A target band gap among crystals that contain aluminium

There are 11 crystals that contain aluminium to choose from, and the target is a band gap of 3.780 eV, within 0.080 eV. Each candidate gets its own r2SCAN calculation in the unnamed plane-wave code. Earlier calculations already give the formation energy of each candidate, as the table shows.

```
candidate           formation energy (eV/atom)
LaAl3 (P6_3/mmc)                         0.228
AlIn2N3 (R3)                            −0.539
Al2In2AsP3 (Amm2)                       −0.530
ScZnAlO4 (R3m)                          −3.012
Al5W (R-3c)                             −0.171
Ti3V3Al2C4 (P-3m1)                      −0.794
NbAl2Ni (Heusler)                       −0.167
Al7Pb (R-3m)                             0.168
YAlN2 (C2/m)                            −1.387
Al6Sb5P (Pmm2)                          −0.318
BaZrAl2O6 (P4/mmm)                      −3.157
```

For crystals that contain aluminium, earlier calculations suggest that the band gap is mostly smaller when the formation energy is higher. The choice of candidates follows that trend.

First up is Al2In2AsP3, with a result of 1.700 eV. Below the target, then. Next in line is ScZnAlO4, chosen for its lower formation energy of −3.012 eV/atom, and it gives 3.831 eV. This crystal fits, and the search ends here.